**Tuning the mean nearest-neighbour distance of Ca (fcc) through the pressure**

We searched for the pressure that gave Ca (fcc) a mean nearest-neighbour distance of 3.7709 Å, within 0.0200 Å. The calculations used PBE in GPAW 26.7.0. The answer had to come from runs at 0, 2, 4 and 8 GPa. Those were the only settings allowed.

A first run at 0 GPa came out at 3.9067 Å. So far the result was too high. It is known that pressure usually brings the atoms closer together. That pointed to 4 GPa as the next setting. The run gave 3.6876 Å. We drew a straight line through the last two results. It hit the target near 2.5 GPa. We ran the closest setting, 2 GPa, and got 3.7826 Å. The result was close enough to the target of 3.7709 Å. The search ended after three runs.